At what thickness of a film with (010) faces does the work function of NiPdSi2 (P2_1/m) come to 4.72 eV, within 0.01 eV? To answer this, we carried out PBEsol calculations with VASP. Runs could be performed only at 5.1, 6.8, 8.5 and 10.2 Å.

The search begins at 10.2 Å, with a result of 4.83 eV.

Because the first run was made at an extreme setting and its value came out too high, the search can move in one direction only. With 6.8 Å, the result is 4.72 eV. With this, the target of 4.72 eV is met within the tolerance, and the search is finished after two runs.